The task is to find the thickness of a hydrogen-capped film with (001) faces at which Sn (diamond) has an ionisation energy of 5.035 eV, within 0.010 eV, using PBE calculations in VASP 6.6.1. The calculations can only be run at a fixed set of settings: 5, 6.6, 8.3 and 10 Å.

A first calculation is made at 10 Å. It returns 4.837 eV. A shortfall at the very edge of the range tells us where not to look. The search therefore continues on the one remaining side with 6.6 Å, which returns 5.069 eV. Since 6.6 Å and 10 Å bracket the target, 8.3 Å, which lies between them, comes next. The result is 5.037 eV. Close enough: the search is complete.